The question addressed here is which pressure yields a density of 10.446 g/cm³ for HfSnPb2O6 (P4/mmm), within 0.050 g/cm³. It is answered by PET-OMAD-S calculations in UPET. The settings accessible to the calculations are restricted to 0, 5, 10, 15 and 20 GPa.

The initial run is performed at 0 GPa and gives 9.790 g/cm³.

Because pressure raises the density, and the current value is too low, the search was moved to 10 GPa. There, 10.336 g/cm³ was obtained.

The target has not yet been reached in the direction taken, and the search is continued at 15 GPa, where 10.577 g/cm³ is obtained.

The search was ended without a match. Although 10.446 g/cm³ lies between the results of 10 GPa and 15 GPa, adjacent in the set of available settings, both deviate by more than the tolerance. The nearest value, 10.336 g/cm³, was obtained with 10 GPa, and interpolation places the target at about 12.3 GPa.